At which biaxial strain in the (001) plane does AlN (rock salt) have a minimum direct gap of 6.930 eV? We accept a deviation of 0.010 eV. The calculations use r2SCAN+D3(BJ)-ATM in the unnamed code. Pick the setting from this list: -3.6, -2.4, -1.2 and 0 %. Other values cannot be run.

At 0 %, the first run gives 6.643 eV. The first run used the setting at one end of the range, and its value is too low. Only settings on one side are left. The next run uses −2.4 %. It gives 6.855 eV.

A straight line through the last two points crosses the target near −3.2 %. The closest setting we can run is −3.6 %. It gives 6.929 eV. This is within the tolerance, so the search ends.

All runs are collected in the following table, in the order in which they were made.

```
strain (%)  minimum direct gap (eV)
0                             6.643
−2.4                          6.855
−3.6                          6.929
```